# Ba2ZrPbO6 (Fm-3m): the biaxial strain in the (001) plane needed for a wanted density

At which biaxial strain in the (001) plane does the density of Ba2ZrPbO6 (Fm-3m) reach 7.150 g/cm³, within 0.010 g/cm³? I answer this with PET-OMat-S calculations in UPET 0.3.1. I can run calculations only at the following settings: -3, -2, -1 and 0 %.

Starting at 0 %, I get 7.055 g/cm³. My current result is too low, and stretching a crystal usually lowers its density. I therefore chose −1 % and obtained 7.153 g/cm³. The value is close enough to 7.150 g/cm³, so I end the search after two runs.